Searching crystals of space group P3m1 that contain nitrogen for a target bulk modulus

Using PET-MAD-S 1.6 in UPET, we calculate the bulk modulus of 8 crystals of space group P3m1 that contain nitrogen one after the other until one of them comes within 6.00 GPa of 246.73 GPa. The candidates and their formation energy, as known from earlier calculations, are these:

| candidate | formation energy (eV/atom) |
|---|---|
| LaScAlN3 | -1.4672 |
| Al3InB2N6 | -0.8570 |
| Ti3TaAl2N2 | -1.1754 |
| HfCuN2 | -0.8176 |
| Ga3SbPN | -0.0866 |
| Ga2SbAsN2 | 0.2273 |
| ZrTaNb4N6 | -1.4299 |
| HfTi2MoN4 | -1.5066 |

In crystals of space group P3m1 that contain nitrogen, as earlier results show, the bulk modulus mostly decreases as the formation energy becomes higher. This served as our guide in the search. The search begins with Ti3TaAl2N2. Its bulk modulus is 148.09 GPa. To bring the value up, we take LaScAlN3, which has a lower formation energy (-1.4672 eV/atom). This gives 166.01 GPa. Since the value is too low, the next choice is HfTi2MoN4, with a lower formation energy of -1.5066 eV/atom. Its result is 247.22 GPa. That matches the target of 246.73 GPa, and the search stops after three runs.